The question here is which of 11 crystals of three elements has a formation energy of 0.663 eV/atom, to within 0.080 eV/atom. We calculate the formation energy for one candidate at a time with PBE+U in VASP 6.6.1.

The mean atomic mass of all candidates is already available, as shown in the following table.

```
candidate,structure,mean atomic mass (u)
Eu5Zn2Re3,I2_13,145
Gd2InGe2,P4/mbm,115
Co3PO7,R3m,29
Rb4MnO4,P-1,51
Gd2Ga3Ir,P6_3/mmc,119
Tl4NiF7,F-43m,84
Mg4MnO6,R-3c,23
KFe3F10,Pma2,28
ZrMnO3,R3c,39
Li2Gd2Si3,Cmcm,59
Co5CuO8,R-3m,35
```

In earlier work on crystals of three elements, the formation energy has generally been higher where the mean atomic mass is higher, so we pick candidates with that in mind.

The first candidate is Co5CuO8, and its formation energy comes out as -1.292 eV/atom. Since the value is too low, a crystal with a higher mean atomic mass comes next. That is Gd2InGe2, at 115 u, and it yields -0.692 eV/atom. Too low, then, so we look for a higher mean atomic mass and pick Eu5Zn2Re3 (145 u). The result is 0.701 eV/atom. The target is reached with Eu5Zn2Re3, at 0.701 eV/atom. The search took three runs.